**Target minimum direct gap among crystals that contain phosphorus**

Among 8 crystals that contain phosphorus, one with a minimum direct gap of 1.6 eV, within 0.1 eV, was sought. Each candidate was calculated in turn with r2SCAN+D3(BJ) in GPAW. These calculations used structures relaxed previously with PBE. Known values of the mean atomic mass for the candidates were as follows:

```json
[
  {"candidate": "GaIn2AsP2", "structure": "Imm2", "mean atomic mass (u)": 72.71},
  {"candidate": "Si3P4", "structure": "P6_3", "mean atomic mass (u)": 29.74},
  {"candidate": "GaInP2", "structure": "P3m1", "mean atomic mass (u)": 61.62},
  {"candidate": "Al5Sb2As2P", "structure": "Imm2", "mean atomic mass (u)": 55.92},
  {"candidate": "GaP", "structure": "R-3m", "mean atomic mass (u)": 50.35},
  {"candidate": "GaInAsP", "structure": "P3m1", "mean atomic mass (u)": 72.61},
  {"candidate": "AlGa3P4", "structure": "Amm2", "mean atomic mass (u)": 45.01},
  {"candidate": "GaPO4", "structure": "P3_121", "mean atomic mass (u)": 27.45}
]
```

Previous results for crystals that contain phosphorus indicated that the minimum direct gap mostly fell as the mean atomic mass rose, those with a higher mean atomic mass having a smaller minimum direct gap. The search followed this.

The first candidate was GaIn2AsP2, with a minimum direct gap of 0.6 eV. Being too low, the result pointed to a lower mean atomic mass. GaInP2 (61.62 u) was calculated next and gave 1.0 eV. A straight line through the last two results put the target at a mean atomic mass of about 44.98 u. Of the candidates left, AlGa3P4 came nearest, at 45.01 u, and gave 2.0 eV. By a straight line through the last two points, the target lay at a mean atomic mass of about 51.65 u. Among the remaining candidates GaP was nearest (50.35 u) and gave 1.5 eV. Its result matched 1.6 eV within the tolerance, which made it the crystal looked for.